### A target Debye temperature among crystals of four elements

We seek, among 10 crystals of four elements, a crystal whose Debye temperature is 271 K, to within 8 K. Candidates are calculated one after another with PET-MAD-S 1.6 in UPET.

For each candidate, the mean nearest-neighbour distance is already known from previous calculations. The table below shows these values.

| candidate | structure | mean nearest-neighbour distance (Å) |
|---|---|---|
| Al3In3Sb4P2 | P3m1 | 2.57 |
| CdSnBiSb | I2_12_12_1 | 2.85 |
| WMoSiB | P3m1 | 2.33 |
| MgPbTeSe | R3m | 2.94 |
| Mg6TeSe3S2 | Pm | 2.53 |
| Al6Sb2AsP3 | Pm | 2.44 |
| MgSnCS | R3m | 2.22 |
| Cd4TeSe2S | Cm | 2.63 |
| AlCuPt2F12 | P-1 | 1.88 |
| Al2Ga2InSb5 | R3m | 2.68 |

Among crystals of four elements, a larger mean nearest-neighbour distance has in earlier results mostly gone together with a lower Debye temperature. The search draws on this tendency.

We begin with Al2Ga2InSb5, which gives 239 K. The result falls short of the target. We therefore turn to Al3In3Sb4P2, whose mean nearest-neighbour distance of 2.57 Å is smaller. Its value is 254 K. A straight line through the last two results puts the target at a mean nearest-neighbour distance of about 2.45 Å. Among the remaining candidates, Al6Sb2AsP3 comes nearest with 2.44 Å, and it gives 387 K. The last two results define a straight line. It reaches the target at a mean nearest-neighbour distance of roughly 2.55 Å, so Mg6TeSe3S2, at 2.53 Å, is next. Its value is 274 K. This meets the target of 271 K within the tolerance. The crystal sought has been found after four runs.